The strain along [001] under uniaxial stress that gives MnAlGe (P4/nmm) a chosen mean nearest-neighbour distance

The question here is at which strain along [001] under uniaxial stress the mean nearest-neighbour distance of MnAlGe (P4/nmm) reaches 2.472 Å, within 0.002 Å. It is answered with PBEsol calculations in VASP. For this question the available runs cover -3, -2, -1 and 0 % only.

At 0 %, the starting point, the calculation yields 2.506 Å.

Given that stretching a crystal usually moves its atoms apart, a result that is too high calls for a move toward -2 %. The run there gives 2.485 Å.

A linear estimate from the last two results puts the target near -3.2 %, so the next run is at -3 %, the closest setting available, and gives 2.472 Å.

This result lies within the tolerance, and the search ends.

For reference, every run mentioned so far appears below, in the sequence in which it was performed.

```
strain (%),mean nearest-neighbour distance (Å)
0,2.506
-2,2.485
-3,2.472
```